At which biaxial strain in the (0001) plane does the maximum zone-centre phonon frequency without LO shift of LaGaO3 (R-3c) come to 697 cm⁻¹, within 4 cm⁻¹? Calculations with PET-OMAD-S in UPET 0.3.1 answer this. Calculations can be run only at the following settings: -1.5, -0.75, 0, +0.75 and +1.5 %.

The first run, at 0 %, gives 665 cm⁻¹. The value is below the target. With only one run it is not yet clear which direction raises it, so the next run is at +0.75 %, which gives 646 cm⁻¹.

A straight line through the last two runs reaches the target at about −1.26 %. The nearest available setting is −1.5 %, which gives 696 cm⁻¹. This is within the tolerance, so the search ends here after three runs.